Searching crystals of space group C2/m for a given band gap

This page records a search among 12 crystals of space group C2/m for a band gap of 1.3 eV (tolerance 0.2 eV). Each candidate was calculated individually with HSE06 as implemented in the unnamed code.

Earlier calculations provide the volume per atom for every candidate, as given in the following table.

| candidate | volume per atom (Å³) |
|---|---|
| NbAlO4 | 11.67 |
| CdSn5S6 | 24.27 |
| MgTa2O6 | 12.39 |
| Mg6TeSe5 | 21.36 |
| MgV2O6 | 13.23 |
| Y3Sc2GaN6 | 12.70 |
| PdPt3Si8 | 15.73 |
| NiCuPd2Sn4 | 18.93 |
| Ba2Cu2O3 | 21.32 |
| AlWS4 | 18.95 |
| MgNb2O6 | 12.36 |
| CdPb5S6 | 25.60 |

Among crystals of space group C2/m, a larger volume per atom has in earlier results mostly gone together with a smaller band gap, and the search makes use of this. Starting with NiCuPd2Sn4, the result is 0.0 eV. The value lies below the target. PdPt3Si8, whose volume per atom is smaller at 15.73 Å³, is therefore calculated next and gives 0.0 eV. To raise the result, a candidate with a smaller volume per atom is needed. Y3Sc2GaN6, at 12.70 Å³, gives 1.5 eV. This is the crystal that was looked for, and the search concludes after three runs.